### Screening crystals with the rock-salt structure by minimum direct gap

The target is a minimum direct gap of 3.7 eV, within 0.2 eV, among 10 crystals with the rock-salt structure. Each candidate's minimum direct gap is calculated in turn with r2SCAN in VASP 6.6.1. The crystal structures had been relaxed with PBEsol before these calculations. The mean atomic mass of each candidate is already known and is listed below.

```json
[
  {"candidate": "PbSe", "mean atomic mass (u)": 143.09},
  {"candidate": "CaS", "mean atomic mass (u)": 36.07},
  {"candidate": "ScN", "mean atomic mass (u)": 29.48},
  {"candidate": "GaN", "mean atomic mass (u)": 41.87},
  {"candidate": "MgO", "mean atomic mass (u)": 20.15},
  {"candidate": "AlN", "mean atomic mass (u)": 20.49},
  {"candidate": "InN", "mean atomic mass (u)": 64.41},
  {"candidate": "SrTe", "mean atomic mass (u)": 107.61},
  {"candidate": "AgCl", "mean atomic mass (u)": 71.66},
  {"candidate": "CaSe", "mean atomic mass (u)": 59.52}
]
```

In earlier results for crystals with the rock-salt structure, the minimum direct gap was mostly smaller where the mean atomic mass was higher. I took this as the guide for the search.

CaSe comes first. The calculation gives 3.4 eV. Too low. I moved to a lower mean atomic mass with GaN (41.87 u), which gives 3.4 eV. Since the value is too low, the next choice is CaS, whose mean atomic mass is lower at 36.07 u. The result is 3.6 eV. So this crystal is the one that was wanted, and no further candidates need to be checked.